### Search over pressure for a set mean nearest-neighbour distance in LiCuAgS2 (I-4m2)

Runs with PBEsol in CP2K 2026.2 are used to pin down the pressure at which the mean nearest-neighbour distance of LiCuAgS2 (I-4m2) equals 2.39 Å, to within 0.01 Å. Runs can only be done at 0, 2, 4 and 8 GPa. Nothing in between is available.

A first calculation at 0 GPa comes out at 2.45 Å.

4 GPa was chosen next because pressure usually brings the atoms closer together and the last value was too high. It comes out at 2.41 Å.

The value moved towards the target without reaching it, so we go further, to 8 GPa, and get 2.39 Å.

That is within the tolerance of the target, so the search stops here after three runs.